We determine the biaxial strain in the (001) plane at which the Fermi velocity of SnSb (rock salt) reaches 13.064 ×10⁵ m/s within 0.040 ×10⁵ m/s, using LDA (VWN) calculations in FLEUR MaX-R8.1. Input structures were relaxed with PBEsol in a separate step. Calculations are available only at the following settings: 0, +0.8, +1.6 and +2.4 %.

The search starts at +0.8 %, giving 13.282 ×10⁵ m/s. Since the value is too high and its dependence on the setting is unknown, a second point at +2.4 % is calculated: 12.762 ×10⁵ m/s. A straight line through the last two runs reaches the target at about +1.47 %. The nearest available setting, +1.6 %, gives 13.039 ×10⁵ m/s. This meets the target of 13.064 ×10⁵ m/s within tolerance, and the search stops.